We look for the pressure at which the minimum optical phonon frequency of WSi2 (I4/mmm) reaches 267.88 cm⁻¹ within 1.00 cm⁻¹, and answer this with PBEsol calculations in VASP. Calculations are possible at 0, 2.5, 5 and 10 GPa and at no intermediate or further settings.

The first run, at 0 GPa, gives 262.37 cm⁻¹. A first result below the target at the outermost setting leaves only one direction open. The search therefore turns to 2.5 GPa and finds 268.16 cm⁻¹. This is close enough to the target of 267.88 cm⁻¹, which ends the search after two runs. Between the runs, the value of exactly 267.88 cm⁻¹ corresponds to about 2.38 GPa.